Calculations with PBE in the unnamed code serve to locate the pressure at which AlN (wurtzite) reaches a density of 3.24 g/cm³, within 0.01 g/cm³. Runs are possible at 0, 3, 6, 9 and 12 GPa only, so the answer has to be one of these settings.

The search begins at 0 GPa, with a result of 3.20 g/cm³. The value so far is too low. Since pressure raises the density, the next setting is 3 GPa, which gives 3.25 g/cm³. Here the target of 3.24 g/cm³ is met within the tolerance, after two runs in total. Between the runs, an interpolation places the setting for exactly 3.24 g/cm³ near 2.40 GPa.